At which share of N replaced by P does the maximum gap near the Fermi level of Ge2N2O (Cmc2_1) come to 3.02 eV, within a tolerance of 0.02 eV? To answer this, a series of TPSS calculations was run in VASP 6.6.1. Structural relaxation had been performed earlier with HSE06, and the resulting crystal structures were used as they were. Calculations are available only at 0, 4.17, 6.25 and 12.5 %, so the answer can be given only in terms of these settings.

A first calculation at 12.5 % gives a value of 2.63 eV. The opening run used a setting at the limit of the range, and its value turned out to be too low. This left only one side of the range open, so the search moved on to 6.25 %, where the value was 2.82 eV.

Since the step moved towards the target but did not reach it, the next run goes further in the same direction, to 4.17 %, and returns 2.85 eV. The last step went in the right direction but not far enough, so the next run is made further on, at 0 %, giving 3.03 eV. Since this agrees with the target of 3.02 eV within the tolerance, no further runs are needed.

The table below summarises these runs, each listed in its place in the sequence of the work.

```
share replaced (%)  max. gap near the Fermi level (eV)
12.5                                              2.63
6.25                                              2.82
4.17                                              2.85
0                                                 3.03
```